**Screening crystals that contain zirconium for a target band gap**

The task is to find which of 12 crystals that contain zirconium has a band gap of 3.74 eV, within 0.20 eV. The band gap is calculated for one candidate at a time with r2SCAN+D3(BJ)-ATM in the unnamed plane-wave code. Earlier calculations provide the mean nearest-neighbour distance for the candidates as follows.

| candidate | mean nearest-neighbour distance (Å) |
|---|---|
| Ba3ZrTi2O9 (Amm2) | 2.1437 |
| ZrHf2Se6 (P-31m) | 2.6718 |
| ZrHf3Se3S5 (Cm) | 2.5751 |
| ZrHf3O8 (P1) | 2.0600 |
| SrCaZrTiO6 (P-42c) | 2.0880 |
| ZrSi3O8 (P2/m) | 1.8098 |
| ZrSi3O8 (Cmmm) | 1.8072 |
| Zr2SiGeO8 (I-4m2) | 1.7555 |
| SrCaZr2O6 (Cmmm) | 2.1747 |
| ZrTaCN (P3m1) | 2.2634 |
| ZrTi2NbSi6Ge2 (C222) | 2.5790 |
| ZrHf2Se6 (R-3) | 2.6717 |

Earlier results for crystals that contain zirconium show that those with a larger mean nearest-neighbour distance mostly have a smaller band gap. The search uses this to choose the next candidate.

Calculation of ZrSi3O8 (P2/m) comes first and gives 1.75 eV. Since the value is below the target, a crystal with a smaller mean nearest-neighbour distance is chosen next. This is Zr2SiGeO8, at 1.7555 Å, and it gives 5.26 eV. The result lies above the target. Next is ZrSi3O8 (Cmmm), whose mean nearest-neighbour distance of 1.8072 Å is larger, and the calculation gives 3.55 eV. With this value inside the tolerance, the crystal is the one sought, and the workflow finishes after three runs.